This memo describes a search for the biaxial strain in the (111) plane at which LaAlO3 (cubic perovskite) has a minimum direct gap of 3.25 eV, with a tolerance of 0.02 eV. The calculations use PBEsol in SIESTA 5.4.2. Calculations are available only at the following settings: 0, +1.5, +3 and +4.5 %.

The starting point is 0 %. The result there is 3.53 eV.

The first run used the setting at one end of the available range, and its result was too high. Only settings on one side therefore remain, and the next run uses +3 %. It gives 3.26 eV. The result agrees with the target of 3.25 eV within the tolerance, so no further runs are needed.